Target: a film height of 4.190 Å for In2TeSe (single layer), with a tolerance of 0.020 Å. We vary the biaxial strain in its plane and calculate each case with MACE-MPA-0 in MACE. Any run has to use one of -1, 0, +1 and +2 %. Settings in between are not available.

Starting from 0 %, we obtain 4.307 Å. Too high, and with a single point the direction is unclear. A second run at -1 % gives 4.464 Å. A linear estimate through the last two runs points to about +0.7 %. We run the nearest setting, +1 %, and obtain 4.189 Å. This is close enough to 4.190 Å, within the tolerance. The search ends after three runs.